## A screen of crystals that contain gallium for a given minimum direct gap

This record asks which of 11 crystals that contain gallium has a minimum direct gap of 3.585 eV, to within 0.100 eV. The minimum direct gap is calculated for one candidate at a time with r2SCAN in VASP.

For each candidate, the mean nearest-neighbour distance is already known from earlier calculations and is given here.

| candidate | structure | mean nearest-neighbour distance (Å) |
|---|---|---|
| Ga3InN4 | P6_3mc | 1.98 |
| Sc2GaInN4 | Cm | 2.20 |
| AlGa3P4 | P3m1 | 2.36 |
| AlGaPN | Pmc2_1 | 2.04 |
| NbGaO4 | I-4m2 | 1.97 |
| Al3Ga3Sb2As4 | Cm | 2.49 |
| Ga2InN3 | Imm2 | 1.98 |
| LuAlGa2O6 | R3 | 1.95 |
| AlGa5Sb6 | Cm | 2.65 |
| GaAlN2 | Pca2_1 | 1.90 |
| Al4GaSb2As3 | R3m | 2.50 |

For crystals that contain gallium, earlier results link a larger mean nearest-neighbour distance to a smaller minimum direct gap in most cases, so candidates were chosen with this in mind.

Starting with NbGaO4, the calculated minimum direct gap is 2.496 eV.

To bring the value up, a candidate with a smaller mean nearest-neighbour distance is needed. GaAlN2, whose mean nearest-neighbour distance is 1.90 Å, gives 3.553 eV.

This crystal meets the target within the tolerance, and the search finished after two runs.